This page tracks a search through 9 crystals that contain thallium for a band gap of 0.8 eV within 0.1 eV, with each candidate calculated separately in GPAW at the rSCAN level. Before these calculations, all structures were relaxed with PBE.

Below, each candidate is shown with its mean atomic mass, known beforehand.

| candidate | mean atomic mass (u) |
|---|---|
| InTlBi2 (P4/mmm) | 184.29 |
| GaTlBi2 (P4/mmm) | 173.02 |
| InTl2SbS4 (I-42m) | 96.70 |
| Tl3SbTe3 (R3m) | 159.67 |
| NbTl3Se2S2 (Fmm2) | 116.01 |
| Tl2SnPbICl5 (Pmmm) | 103.88 |
| LiInTl2Cl6 (P-3m1) | 74.32 |
| In2TlSbS4 (I-42m) | 85.50 |
| TlAuBi2 (P4/mmm) | 204.83 |

Among crystals that contain thallium, a higher mean atomic mass has mostly gone together with a smaller band gap in earlier results. We use this to choose the next candidate.

1. The search begins with InTl2SbS4, at 1.1 eV.
2. Because the result is too high, we choose Tl2SnPbICl5 next, whose mean atomic mass of 103.88 u is higher. Its value is 1.2 eV.
3. For Tl2SnPbICl5 the result went away from the target despite its mean atomic mass, a reminder that the rule of thumb is only rough. The search continues. Because the result is too high, we choose NbTl3Se2S2 next, whose mean atomic mass of 116.01 u is higher. Its value is 2.1 eV.
4. The result for NbTl3Se2S2 moved away from the target, against the rule of thumb, so the mean atomic mass is clearly not all that counts. The search continues. Because the result is too high, we choose Tl3SbTe3 next, whose mean atomic mass of 159.67 u is higher. Its value is 0.8 eV.

Since the result agrees with the target value, 0.8 eV, within the tolerance, this is the crystal we wanted.